Using Quantum ESPRESSO with PBE+D3(BJ), we screen 10 sheets that contain bismuth one by one for an energy above the bulk of 0.335 J/m² within 0.010 J/m².

Earlier calculations give the layer spacing of each candidate:

| candidate | form | layer spacing (Å) |
|---|---|---|
| BiIO | 2 layers | 9.1831 |
| BiSbS2I2 | 2 layers | 10.1007 |
| BiSbSe3 | 2 layers | 9.4679 |
| Bi2Se3 | 2 layers | 9.5298 |
| Bi2Te3 | 2 layers | 10.1395 |
| Bi2Se2S | 2 layers | 9.4133 |
| ZnBi2Se4 | 2 layers | 12.5853 |
| BiTeI | 3 layers | 6.8631 |
| Bi2Te2Se | 3 layers | 9.9111 |
| Bi2S2O | 2 layers | 13.8738 |

Among sheets that contain bismuth, a larger layer spacing has mostly gone with a higher energy above the bulk in earlier results, and this guides the search.

We start with Bi2Te3, whose energy above the bulk comes out as 0.468 J/m².

To lower the result, the next candidate has a smaller layer spacing: BiTeI at 6.8631 Å, yielding 0.341 J/m².

This crystal is the one sought, and the search ends.